The question addressed here is at which biaxial strain in the (110) plane the band gap of ZnIn4CdO8 (F-43m) equals 1.061 eV to within 0.006 eV. Calculations with PBEsol in VASP 6.6.1 are used to answer it. The available runs are restricted to the settings -1, 0, +1 and +2 %.

At −1 %, the first run yields 1.073 eV. Because the initial run was made at the extreme setting and its value was too high, the search could continue in one direction only. At 0 % the value is 1.059 eV. The result agrees with the target of 1.061 eV within the tolerance, so no further run is needed.